Which biaxial strain in the (010) plane gives CaZn3O4 (Amm2) the wanted minimum direct gap

Here is how I found the biaxial strain in the (010) plane at which CaZn3O4 (Amm2) has a minimum direct gap of 3.049 eV, to within 0.020 eV. All runs were done with HSE06@PBE in GPAW. Before these calculations, the structures were relaxed with r2SCAN. Runs are possible only at -2, -1, 0, +1 and +2 %, so that is the set of settings to choose from.

The first setting was 0 %, with a result of 2.893 eV. Since the result was too low and one point alone gives no direction, I added a run at +1 %, which came out at 2.803 eV. A linear estimate from the last two runs gives roughly -1.7 %, and since -2 % is the nearest available setting, I ran that and obtained 3.052 eV. Since this lies within the tolerance, the search was complete after three runs.